A minimum direct gap of 11.72 eV, within 0.05 eV, is targeted for LiF (rock salt) by varying the pressure. All runs were made in VASP with rSCAN. It should be kept in mind that calculations are possible at 0, 2.5, 5, 7.5 and 10 GPa and at no other settings.

At 2.5 GPa, a value of 10.97 eV is obtained. The value is below the target. Since a single run does not show which way to go, a second one was made at 7.5 GPa, giving 11.49 eV. A straight line through the last two runs reaches the target at about 9.7 GPa. The nearest available setting is 10 GPa, which gives 11.70 eV. The result is close enough to the target of 11.72 eV, and three runs were needed in total.